Task: find the share of Mn replaced by Fe at which the formation energy of MnCoP (Pnma) reaches −0.674 eV/atom, within 0.003 eV/atom. Calculations with PBEsol in GPAW answer this. The available settings are limited to 0, 25, 50, 75 and 100 %. No other values can be run.

Starting at 0 % gives −0.690 eV/atom.
The opening run at the end of the available range fell short of the target. With one side excluded, 25 % is tried next. It gives −0.674 eV/atom.
That meets the target within the tolerance. The search stops here after two runs.